The task is to find the pressure at which CoNi2Si6 (Immm) has a lattice parameter b of 5.2789 Å, to within 0.0080 Å. Calculations with r2SCAN, run in VASP, are used for this. The admissible settings are 0, 2.5, 5 and 10 GPa, and no values between them are computed.

At 0 GPa, the starting point, the result is 5.3458 Å. So far the value is too high. It is known that pressure usually shortens the lattice parameters. The search therefore moves to 2.5 GPa, with the result 5.3228 Å.

A straight line through the last two points puts the target near 7.3 GPa. We run at 5 GPa, the nearest available setting, and obtain 5.3027 Å. The last two results, joined by a straight line, meet the target at about 8.0 GPa. At 10 GPa, the available setting closest to this, the result is 5.2628 Å. Thus no setting qualifies. The target of 5.2789 Å is bracketed by 5 GPa and 10 GPa, adjacent in the list of settings, and both fall outside the tolerance. Closest: 10 GPa, with 5.2628 Å. Linear interpolation between the two results: about 8.0 GPa.